For LaTiAl4 (P6/mmm), the strain along [11-20] under uniaxial stress is sought at which the mean nearest-neighbour distance comes to 2.749 Å, with a tolerance of 0.001 Å. Each run uses rev-vdW-DF2 as implemented in VASP 6.6.1. The available runs are restricted to the settings 0, +1.5, +3 and +4.5 %.

At 0 %, the first run yields 2.757 Å.

Because the initial run was made at the extreme setting and its value was too high, the search could continue in one direction only. At +1.5 % the value is 2.753 Å.

A straight line through the last two runs reaches the target at about +3.0 %. The nearest available setting is +3 %, which gives 2.749 Å.

The result agrees with the target of 2.749 Å within the tolerance, so no further run is needed.